On the biaxial strain in the (100) plane at which TiMoN2 (Cc) attains a set strain normal to the plane

For TiMoN2 (Cc), the biaxial strain in the (100) plane is varied until the strain normal to the plane equals 0.880 % within 0.100 %. All runs use r2SCAN in VASP. Calculations are possible at -1.5, -0.75, +0.75 and +1.5 % and at no other setting.

The first run is made at +1.5 %. Result: -1.208 %. The value so far is too low. Since a crystal that is stretched in a plane usually gets thinner across it, +0.75 % was run next. It gave -0.650 %. The last two runs, joined by a straight line, point to about -1.31 %. At -1.5 %, the nearest available, 1.724 % is obtained. A linear estimate from the last two runs puts the target near -0.70 %. The closest setting available is -0.75 %, which gives 0.820 %. The target is reached within the tolerance, and the search is stopped.